Goal: find which of 8 films that contain selenium has an ionisation energy of 5.783 eV, within 0.030 eV. We calculate the ionisation energy one candidate at a time with PBEsol in GPAW 26.7.0.

From earlier calculations we already know the mean nearest-neighbour distance for every candidate. Here they are:

```
candidate	crystal structure	film	mean nearest-neighbour distance (Å)
Ge3Sn2Te3Se2(010)	Cm	4.2 Å	2.7123
CdSe(110)	zinc blende	12.9 Å	2.5927
GaInSe2(100)	Pmn2_1	9.9 Å	2.4804
BaTiSe3(11-20)	P3m1	4.5 Å	2.5046
Zn3SeS2(010)	Imm2	17.3 Å	2.3139
AlInTl2Se4(100)	I-42m	4.0 Å	2.6637
Ca2Ge2Te3Se3(010)	Cm	7.2 Å	2.6539
Pb6SeS5(10-10)	P-3m1	7.3 Å	2.7169
```

For films that contain selenium, past results show mean nearest-neighbour distance and ionisation energy mostly moving in opposite directions: a larger mean nearest-neighbour distance, a lower ionisation energy. That steers the search.

Starting with Ca2Ge2Te3Se3(010): 4.889 eV. Too low, so we chose Zn3SeS2(010), with a smaller mean nearest-neighbour distance of 2.3139 Å. It gives 5.763 eV. So this crystal is the one the search was after. Done after two runs.